# Finding a target formation energy among crystals of four elements

The question here is which of 13 crystals of four elements reaches a formation energy of -0.6536 eV/atom, within 0.0900 eV/atom. Candidates are calculated one after the other with r2SCAN, using the unnamed code. Earlier calculations give the volume per atom for every candidate, as shown in the following table.

| candidate | structure | volume per atom (Å³) |
|---|---|---|
| HfTiPb2O6 | P4/mmm | 13.134 |
| ZrHf2SiO8 | Pmm2 | 10.680 |
| TaNb2WC2 | P3m1 | 13.585 |
| CaAlAsO | P6_3mc | 18.543 |
| In6SbAs4P | P3m1 | 29.118 |
| ZrSnPb2O6 | Pmm2 | 14.177 |
| Ga6As3P2N | P31m | 19.639 |
| Ba2RuSnO6 | P4/mmm | 13.448 |
| Al2GaInN4 | Aem2 | 11.794 |
| In2Pb3O5F2 | I4/mmm | 15.746 |
| HfTi2MoSi4 | Pmmm | 15.123 |
| Al2GaInO6 | P-6m2 | 10.841 |
| La2Pd4AsP3 | Amm2 | 18.142 |

Within crystals of four elements, previous results show a link between the two properties: a larger volume per atom mostly means a higher formation energy. The next candidate is chosen with this in mind. TaNb2WC2 is calculated first, with a result of -0.5193 eV/atom. That is above the target. The next candidate therefore has a smaller volume per atom: HfTiPb2O6, at 13.134 Å³, which gives -2.6113 eV/atom. To bring the result up, the search picks a crystal with a larger volume per atom: Ba2RuSnO6 (13.448 Å³). It gives -2.1944 eV/atom. The search ends here without a match. Judging by the results so far and by the rule that guided the search, the wanted crystal should have a volume per atom between 13.448 Å³ and 13.585 Å³, but none of the untried candidates lies in that range. The closest result was that of TaNb2WC2, at -0.5193 eV/atom.